# Finding the share of Cl replaced by Br that gives SrCaCl4 (R-3m) a chosen band gap

For SrCaCl4 (R-3m), the band gap should reach 4.568 eV, within 0.060 eV. The share of Cl replaced by Br needed is found with PBE in VASP. Calculations are available only at 0, 25, 50, 75 and 100 %.

Starting at 0 %, the value is 5.148 eV. At the first setting, which lies at one end of those available, the value is too high. It follows that the next candidate is 50 %. This run gives 4.565 eV. The result is within the tolerance, and no further run is needed.